The aim is a lattice parameter a of 2.4774 Å (tolerance 0.0020 Å) for NiCu (WC type), to be reached by varying the pressure. Calculations use PBE in VASP. No setting other than 0, 2.5, 5 and 7.5 GPa can be sampled.

We start at 0 GPa and obtain 2.5096 Å. The value obtained so far is too high. It is known that pressure usually shortens the lattice parameters, so the search moves to 5 GPa and obtains 2.4870 Å.

From a straight line through the last two runs, the target lies near 7.1 GPa. Running at the nearest setting, 7.5 GPa, yields 2.4768 Å. This value falls inside the tolerance, which concludes the search.